Which share of Si replaced by Sn gives SiGe (zinc blende) a shear modulus of 62.1 GPa, within 1.0 GPa? Runs with LDA in CP2K 2026.2 settle it. The available settings are 0, 25, 50, 75 and 100 %, and no others.

A first calculation at 50 % yields 46.9 GPa. That is too low, and one run does not show which way to go, so a second run follows at 75 %: 41.4 GPa.

Wrong direction. The run at 25 %, on the opposite side, gives 53.6 GPa. The target is still not reached after a step in the right direction, so the next run is at 0 %: 62.1 GPa. That meets the target 62.1 GPa within the tolerance. Search complete after four runs.